We look for the thickness of a film with (110) faces at which the band gap of CdTe (zinc blende) reaches 1.88 eV, within 0.01 eV, and answer this with r2SCAN+D4 calculations in the unnamed code. We restrict the search to 7, 9.4, 11.7 and 14 Å, since the setup allows runs at these settings only.

The first run, at 11.7 Å, gives 1.75 eV. This is too low, and one run does not show which way to go, so we make a second run at 14 Å. It gives 1.67 eV. The last step goes the wrong way, so we turn to 7 Å, on the other side. It gives 1.92 eV. With the target bracketed by 7 Å and 11.7 Å, we choose 9.4 Å next and obtain 1.88 eV. The result matches 1.88 eV within the tolerance, and the search stops after four runs.